Question: which of 17 crystals that contain germanium has a formation energy of −0.5634 eV/atom, within 0.1000 eV/atom? The formation energy is calculated with SevenNet-l3i5 in SevenNet, one candidate at a time. Known mean nearest-neighbour distances of the candidates, from earlier calculations:

```
candidate     structure  mean nearest-neighbour distance (Å)
Si2Ge3Sn3            Cm                                2.540
Ba2HfGeO6        P4/mmm                                2.167
RuGe              P2_13                                2.472
Si2GeSnO8            P1                                1.690
SiGe2SnO8            P2                                1.861
VCd2Ge           P4/mmm                                2.874
Ge2SnSe3         I4/mmm                                2.824
NiPdGe2          Pmc2_1                                2.423
Ta3Co3Si2Ge         P-6                                2.448
Ni3Ge        Cu3Au type                                2.522
Ge3As4             P31c                                2.478
Si5GeN8              Pm                                1.750
Zr4GeO10           R-3m                                2.159
Si7Ge3Sn2            Cm                                2.432
TiPdGe           P4/nmm                                2.584
Zn2Si2GeO8         C2/m                                1.730
Mn8Ru4Si3Ge       P-43m                                2.507
```

For crystals that contain germanium, a larger mean nearest-neighbour distance has mostly gone with a higher formation energy in earlier results, and the choice follows this.

1. The first candidate is Ba2HfGeO6. Its formation energy comes out as −2.7343 eV/atom.
2. The result is below the target. A larger mean nearest-neighbour distance is needed, so VCd2Ge (2.874 Å) comes next and gives 0.2264 eV/atom.
3. Drawing a straight line through the last two results gives a mean nearest-neighbour distance of about 2.685 Å. The closest remaining crystal is TiPdGe, at 2.584 Å, with −0.5028 eV/atom.

With this result the target −0.5634 eV/atom is met, and this crystal is the answer.